Band gap among crystals that contain magnesium

Among 12 crystals that contain magnesium, find one with a band gap of 1.57 eV to within 0.20 eV. Each candidate needs its own SCAN calculation in VASP. The calculations used structures already relaxed with a different method, PBE. The mean atomic mass is already known for every candidate. It is listed below.

```
candidate     structure  mean atomic mass (u)
MgGeP2            I-42d                    40
MgCo3C            Pm-3m                    43
MgZn2O3            P3m1                    34
LaMg2NbO6          C2/m                    38
SrLi8MgB4O12       P2/m                    15
Mg6ZnO7            R-3m                    23
Mg2SiSnN4           I-4                    31
Mg6SiGeSn          Imm2                    41
MgZnGe2O6            R3                    33
MgSiN2            I-42d                    20
CaMgH4           P2_1/m                    11
MgSiN2             R-3m                    20
```

For crystals that contain magnesium, earlier results link mean atomic mass and band gap. Where the mean atomic mass is higher, the band gap is mostly smaller. That steers the search. Start with MgZnGe2O6. The calculated band gap is 3.24 eV. This is above the target. Next comes MgCo3C, whose mean atomic mass is higher: 43 u. It gives 0.00 eV. A straight line through the last two results puts the target at a mean atomic mass of about 38 u. Of the candidates left, LaMg2NbO6 comes nearest, at 38 u, and it gave 3.37 eV. Drawing a straight line through the last two results suggests a mean atomic mass of about 41 u. Next is Mg6SiGeSn, which comes nearest with 41 u. It returns 0.28 eV. The last two results, joined by a straight line, point to a mean atomic mass of roughly 40 u. Next: MgGeP2 (40 u), result 1.75 eV. This crystal meets the target of 1.57 eV. The search is complete.